Calculations with PBE in the unnamed plane-wave code are used to find, among 9 crystals of space group P6_3/mmc that contain ruthenium, a crystal whose density equals 13.3 g/cm³ to within 0.3 g/cm³. Only one candidate is calculated at a time. The candidates are listed below together with their mean atomic masses, which are known in advance.

| candidate | mean atomic mass (u) |
|---|---|
| RuSnC2 | 61.0 |
| Ru3Mo2 | 99.0 |
| IrRu2 | 131.5 |
| TlRuS3 | 80.3 |
| CoRu2 | 87.0 |
| Ru2Mo | 99.4 |
| Ru2SiGe3 | 74.7 |
| IrRu4 | 119.3 |
| Ru3P | 83.5 |

Candidates were chosen with reference to earlier results for crystals of space group P6_3/mmc that contain ruthenium, which show that a higher mean atomic mass mostly goes with a higher density.

The search is started with Ru3Mo2, which gives 11.3 g/cm³.

Since the value is too low, the search moves to a higher mean atomic mass. For IrRu4, with 119.3 u, 14.2 g/cm³ is obtained.

A crystal with a lower mean atomic mass is required because the result lies above the target. Ru2Mo, with a mean atomic mass of 99.4 u, is calculated next and gives 11.4 g/cm³.

The search was concluded without a match. The mean atomic mass required to reach 13.3 g/cm³ was estimated from the preceding results and the guiding rule to lie between 99.4 u and 119.3 u, but none of the untried candidates has a value in that range. The nearest value, 14.2 g/cm³, was found for IrRu4.